This brief looks for the strain along [001] under uniaxial stress at which BaBiO3 (C2/m) has a minimum direct gap of 1.165 eV, to within 0.004 eV. The calculations use SCAN and are run with VASP 6.6.1. All geometries had been relaxed with r2SCAN prior to the calculations reported here. For reference, the available settings are 0, +1.5, +3 and +4.5 %, and no others.

A first run is made at 0 %. The result is 1.175 eV. A value above the target at the outermost setting leaves settings on one side only. The next, +3 %, yields 1.109 eV. Between 0 % and +3 % the value passes the target, so +1.5 % is tried next and gives 1.166 eV. This lies within the tolerance, so the search ends after three runs.